Target minimum direct gap for ScInO3 (P6_3/mmc): a search over the pressure

I looked for the pressure at which the minimum direct gap of ScInO3 (P6_3/mmc) reaches 2.521 eV, within 0.010 eV, by calculating it with LDA in SIESTA. All calculations used structures that had previously been relaxed with PBEsol. Only 0, 1.5, 3, 4.5 and 6 GPa can be used as settings.

At 0 GPa, the first calculation yields 2.316 eV. The value from the first run, taken at an end of the range, was too low. The settings left to try all lie on the same side of it. Of these, 3 GPa is next, with a result of 2.421 eV. A straight line through the last two runs reaches the target at about 5.9 GPa. The nearest available setting is 6 GPa, which gives 2.517 eV. That is close enough to the target of 2.521 eV, and no further runs were needed.